Tuning the density of states near the Fermi level of NbW2S6 (single layer) by biaxial strain in its plane

Using GPAW with local orbitals with PBE, we change the biaxial strain in its plane for NbW2S6 (single layer) until its density of states near the Fermi level lies within 0.008 states/eV per atom of 0.434 states/eV per atom. Relaxation of the structures had been done earlier, with PBEsol. Calculations are limited to the settings -2, -1, 0, +1 and +2 %.

We start at 0 % and obtain 0.340 states/eV per atom. That is too low, and one run does not show which way to go, so a second run follows at +1 %: 0.309 states/eV per atom. A linear estimate based on the last two runs gives about -3.0 %. The closest setting available is -2 %, with 0.436 states/eV per atom. That meets the target 0.434 states/eV per atom within the tolerance. Search complete after three runs.